This search covers 10 crystals of three elements. The goal is a bulk modulus of 176.38 GPa, within 4.00 GPa. Candidates are calculated one at a time with PET-OMat-S in UPET.

We start from known values. The table shows the volume per atom of each candidate, taken from earlier calculations.

| candidate | volume per atom (Å³) |
|---|---|
| Fe6Ni5Pt (P4/mmm) | 11.73 |
| MnFeCo2 (Pmmm) | 10.55 |
| Ti3NbMn4 (C2/m) | 13.57 |
| InAgSe2 (R-3m) | 23.03 |
| Si4PbC5 (Cm) | 11.79 |
| TiZnNi2 (Heusler) | 12.62 |
| LuAlN2 (P4/mmm) | 11.42 |
| ScTaIn2 (Cmmm) | 20.83 |
| B3P2N (Imm2) | 9.66 |
| PrFeS3 (cubic perovskite) | 18.92 |

The choice is guided by earlier results for crystals of three elements. In those, the volume per atom and the bulk modulus mostly move in opposite directions. A larger volume per atom therefore points to a lower bulk modulus.

1. We start with B3P2N. The result is 191.20 GPa.
2. The result is above the target. The next candidate should have a larger volume per atom. We take LuAlN2, whose volume per atom is 11.42 Å³. It gives 192.28 GPa.
3. Here the rule of thumb does not hold. The result for LuAlN2 went the wrong way. The volume per atom is not the only thing that counts. We try further candidates. We are above the target. Next is TiZnNi2, with a larger volume per atom of 12.62 Å³. Its result is 157.53 GPa.
4. A linear estimate from the last two results points to a volume per atom near 11.97 Å³. The closest remaining candidate is Si4PbC5 (11.79 Å³). The result is 176.65 GPa.

The value agrees with 176.38 GPa within the tolerance. So this crystal is the one we wanted.